## Finding the biaxial strain in the (0001) plane at which Ge7Sn (P3m1) reaches a target density

Target: a density of 5.373 g/cm³ for Ge7Sn (P3m1), with a tolerance of 0.020 g/cm³. We vary the biaxial strain in the (0001) plane and calculate each case with SevenNet-l3i5 in SevenNet. Only -3, -1.5, 0, +1.5 and +3 % are possible settings for a run here.

The first calculation is at 0 %, and it gives 5.176 g/cm³.

The value so far is too low. Since stretching a crystal usually lowers its density, the next setting to try is -1.5 %, and it gives 5.269 g/cm³.

From the last two runs, a straight line gives about -3.2 %. Closest available is -3 %, which gives 5.361 g/cm³.

The result matches 5.373 g/cm³ within the tolerance, which ends the search after three runs.